Screening crystals that contain arsenic by their Debye temperature

In this example we search among 13 crystals that contain arsenic. The goal is a Debye temperature of 234.0 K, within 8.0 K. We run r2SCAN+D3(BJ) calculations in VASP, one candidate after another. The next table shows one known value per candidate. It is the mean nearest-neighbour distance, taken from earlier calculations.

| candidate | structure | mean nearest-neighbour distance (Å) |
|---|---|---|
| CdSnAs2 | I-42d | 2.620 |
| AlAs | Pa-3 | 2.403 |
| MgGeAs2 | I-42d | 2.470 |
| In3As2P | Imm2 | 2.576 |
| CdSnAs2 | P-4m2 | 2.624 |
| BAs | zinc blende | 2.064 |
| MgSnAs2 | I-42d | 2.602 |
| GaAs | zinc blende | 2.442 |
| MgSiAs2 | I-42d | 2.412 |
| Ga2SbAs | P-4m2 | 2.517 |
| CdSnAs2 | R-3m | 2.810 |
| Ga2AsP | P-4m2 | 2.383 |
| Ga3As2P | Imm2 | 2.381 |

Earlier work on crystals that contain arsenic gives us a hint. If the mean nearest-neighbour distance is larger, the Debye temperature is mostly lower. We follow this hint when choosing.

First we calculate GaAs. The result is 348.4 K.

The target is lower than this. We move to a crystal with a larger mean nearest-neighbour distance. That is MgSnAs2, at 2.602 Å. The result is 262.3 K.

By a straight line through the last two points, the target lies near 2.655 Å in mean nearest-neighbour distance. CdSnAs2 (P-4m2) (2.624 Å) is nearest and gives 230.2 K.

CdSnAs2 (P-4m2) is the answer. It gives 230.2 K, which meets the target of 234.0 K. This took three runs.